**Si3GeC4 (P3m1): adjusting biaxial strain in the (0001) plane to reach a set band gap**

Goal: a band gap of 1.832 eV (within 0.005 eV) for Si3GeC4 (P3m1), reached by changing the biaxial strain in the (0001) plane. Calculations were done with LDA in GPAW. Runs were only possible at -1.5, -1, -0.5 and 0 %.

The first run, at 0 %, gave 1.928 eV. After the first run at the end of the range gave too high a value, the only settings left were on one side of it. We ran -1 % next. The result was 1.871 eV. The last two runs, joined by a straight line, pointed to about -1.68 %. The next run was at -1.5 %, the nearest available setting, and gave 1.832 eV. This was within the tolerance, so the search ended after three runs.